Which of 11 crystals that contain silicon has a minimum direct gap of 2.9 eV, within 0.1 eV? The minimum direct gap is calculated for one candidate at a time, with PBE+U in SIESTA 5.4.2. The crystal structures had been relaxed with PBEsol before these calculations. The following table gives the known mean atomic mass of each candidate.

```
candidate,structure,mean atomic mass (u)
Si2GeO6,C222,24.98
TiSiSn2O8,P3m1,36.78
Si2N2O,Cmc2_1,20.04
Si2N2O,Imm2,20.04
HfTiSiSnO8,Pmmm,41.76
Mg2SiO4,P-3m1,20.10
ZrHfSiSnO8,Pmmm,45.38
Mg4SiSnO8,F-43m,26.57
HfSiGeSnO8,Pmmm,43.83
HfSi2GeO8,Pm,36.27
SiGeO4,Cmmm,27.45
```

For crystals that contain silicon, earlier results indicate that the minimum direct gap mostly falls as the mean atomic mass rises. Candidates were therefore chosen on this basis.

1. First, HfTiSiSnO8 is calculated, giving a minimum direct gap of 1.8 eV.
2. With the result too low, HfSi2GeO8 is taken next, as its mean atomic mass of 36.27 u is lower. It gives 4.0 eV.
3. A straight line through the last two results puts the target at a mean atomic mass of about 39.02 u. Of the remaining candidates, TiSiSn2O8 comes closest (36.78 u), and it gives 2.9 eV.

The target of 2.9 eV is matched within the tolerance by this crystal, and the search was closed after three runs.